Using LDA in GPAW, we looked for the thickness of a film with (11-20) faces at which the electron affinity of Zn4SeS3 (P3m1) comes to 3.389 eV, allowing a deviation of 0.020 eV. Calculations are available only at 3.8, 5.7, 7.6 and 9.5 Å, so the answer is limited to these settings.

We started at 9.5 Å, which gives 3.783 eV. With the first run at an extreme setting giving too high a value, there was only one way to go, and 7.6 Å was run next, giving 3.729 eV. The change was in the right direction but too small, and the next run, at 3.8 Å, goes further. It gives 3.398 eV. With this the target of 3.389 eV is met within the tolerance, and the search is complete.